# Search over biaxial strain in the (11-20) plane for a given mean nearest-neighbour distance of Zn2SiSnO6 (R3)

The aim of this series of runs is to find the biaxial strain in the (11-20) plane at which the mean nearest-neighbour distance of Zn2SiSnO6 (R3) reaches 1.8741 Å, within 0.0007 Å. Each run is an r2SCAN calculation in the unnamed plane-wave code. Because runs are possible only at 0, +1.2, +2.4 and +3.6 %, any setting outside this list lies beyond what the data set can address.

The search begins at 0 %, where the result is 1.8613 Å. The result up to here was too low. Given that stretching a crystal usually moves its atoms apart, the appropriate next setting was +2.4 %, and it gave 1.8699 Å. A straight line through the last two runs reaches the target at about +3.6 %. The nearest available setting is +3.6 %, and the run there gives 1.8743 Å. With this the search was complete, since the result is within the tolerance.